Identifying a crystal with a specified refractive index among crystals that contain scandium

The task is to identify, among 9 crystals that contain scandium, one with a refractive index of 1.87 within 0.04. Calculations with r2SCAN+D3(BJ)-ATM in the unnamed code are carried out for one candidate at a time. The minimum direct gap of each candidate is known from earlier calculations and is listed below.

| candidate | structure | minimum direct gap (eV) |
|---|---|---|
| LiScO2 | P6_3/mmc | 4.4 |
| Sc3InN4 | Pmm2 | 1.9 |
| CuScO2 | P6_3/mmc | 2.6 |
| Sc4AlN5 | C2/m | 1.7 |
| ScAuO2 | P6_3/mmc | 2.3 |
| YScV2O8 | I-4 | 2.9 |
| RbScO2 | P6_3/mmc | 1.8 |
| Sr2ScNbO6 | Fm-3m | 3.3 |
| Sc4InN5 | C2/m | 1.7 |

Earlier results for crystals that contain scandium show that those with a larger minimum direct gap mostly have a lower refractive index, and this guides the choice of candidates.

The first candidate is YScV2O8, whose refractive index comes out as 2.25. As the value is too high, the search moved to a larger minimum direct gap, taking Sr2ScNbO6 (3.3 eV). The outcome was 2.12. Joining the last two results by a straight line gives a minimum direct gap of about 4.1 eV for the target. Among those left, LiScO2 (4.4 eV) is nearest, and its result was 1.86. This crystal is therefore the one sought, and the search is concluded after three runs.